### Selection of crystals that contain gallium by density

Starting from 10 crystals that contain gallium, candidates were calculated one by one with PET-MAD-S 1.6 in UPET to find one with a density of 4.6 g/cm³, within 0.1 g/cm³. The mean atomic mass was available for all candidates before the search and is shown in the following table.

| candidate | mean atomic mass (u) |
|---|---|
| GaAs (Pa-3) | 72.32 |
| SrGa2 (P6/mmm) | 75.69 |
| GaIn2P3 (I-4m2) | 65.38 |
| Ga2B3SbN6 (P3m1) | 31.47 |
| Al3Ga2InPN5 (Cm) | 36.35 |
| AlGaPN (Pm) | 35.42 |
| ZnGaAgSe3 (Cm) | 79.98 |
| Ta2GaMo (Heusler) | 131.89 |
| Al2Ga2As3P (R3m) | 56.14 |
| Ga2InSb2P (P3m1) | 88.13 |

In earlier results for crystals that contain gallium, those with a higher mean atomic mass mostly also had a higher density, and this trend guided the search.

First, SrGa2 was calculated, giving 5.0 g/cm³. Since the value was too high, GaAs was calculated next, as its mean atomic mass of 72.32 u was lower. The result was 5.7 g/cm³. Contrary to the rule of thumb, GaAs took the value further from the target. The mean atomic mass alone did not decide the outcome, and the search went on. To bring the value down, a lower mean atomic mass was needed. GaIn2P3, with a mean atomic mass of 65.38 u, came next and gave 4.6 g/cm³. This crystal satisfied the target within the tolerance, and no further candidates were checked.